This section seeks the pressure for which CdS (wurtzite) attains a density of 4.984 g/cm³, allowing a deviation of 0.010 g/cm³. The density is calculated with Stillinger-Weber using LAMMPS. Runs were possible at 0, 1, 2, 3 and 4 GPa only, and the discussion below is confined to these settings.

The search begins at 0 GPa, where the result is 4.830 g/cm³.
At 2 GPa, the calculation gives 4.984 g/cm³. This setting was selected because the preceding value was too low and because pressure raises the density.
As this value is within the tolerance of the target, the search is concluded, having required two runs in total.